The question in this section is which of 12 crystals of space group Pmm2 has a Young's modulus of 178.4 GPa, to within 10.0 GPa. The Young's modulus was calculated one candidate at a time with LDA in VASP.

Values of the formation energy from earlier calculations are available for all the candidates and are listed in the table.

```
candidate   formation energy (eV/atom)
Al4AsP3                         −0.567
AlTlAsP                         −0.155
YSc2InN4                        −1.636
NiAg5Sn2                        −0.004
AlGaIn2Sb4                      −0.094
MgZn2CdO4                       −1.890
BaSrHfTiO6                      −3.665
BaSrZrTiO6                      −3.611
TaNbN2                          −1.579
Zn2PdRu                         −0.113
Al6Sb2As3P                      −0.344
ZrMoSi2                         −0.410
```

The choice of candidates was guided by earlier results for crystals of space group Pmm2, in which a higher formation energy is mostly accompanied by a lower Young's modulus.

The search started with AlTlAsP, giving a Young's modulus of 84.1 GPa.

The value is below the target, so the next candidate has a lower formation energy. This is ZrMoSi2 (−0.410 eV/atom), which gives 173.8 GPa.

This lies close enough to the target of 178.4 GPa, so the search ended with this crystal after two runs.